The goal is a crystal with an electron affinity of 0.9 eV, within 0.1 eV, from among 12 films that contain calcium. Each candidate is computed separately using r2SCAN in VASP 6.6.1. The structures used here are those obtained by relaxation with PBEsol. The table lists the band gap of each candidate, taken from earlier calculations.

| candidate | crystal structure | film | band gap (eV) |
|---|---|---|---|
| CaPb2Sb2(0001) | – | 8 Å, Pb at the surface | 0.16 |
| CaClF(111) | – | 8 Å, F at the surface | 5.46 |
| CaZn2SbAs(11-20) | P3m1 | 6.4 Å | 0.84 |
| CaF2(111) | fluorite | 15.6 Å | 7.66 |
| CaCuP(11-20) | P6_3/mmc | 4.0 Å | 1.12 |
| CaSe(001) | rock salt | 11.8 Å | 2.60 |
| Ca2OsH6(111) | Fm-3m | 16.5 Å | 3.10 |
| CaTe(110) | – | 9 Å, Ca at the surface | 1.96 |
| CaH2(110) | fluorite | 11.4 Å | 1.18 |
| CaTiO3(001) | Pnma | 10.7 Å | 3.19 |
| CaICl(111) | – | 8 Å, I at the surface | 4.77 |
| Sr2Ca2H7Br(010) | – | 14 Å, Br at the surface | 3.59 |

For films that contain calcium, earlier results indicate that the electron affinity is mostly smaller where the band gap is larger. This serves as a guide. The calculation for CaTiO3(001), the first candidate, yields 3.2 eV. To bring the value down, a candidate with a larger band gap is taken: CaF2(111), at 7.66 eV. The result is 0.9 eV. The target was 0.9 eV. This crystal meets it within the tolerance, so the search stops here.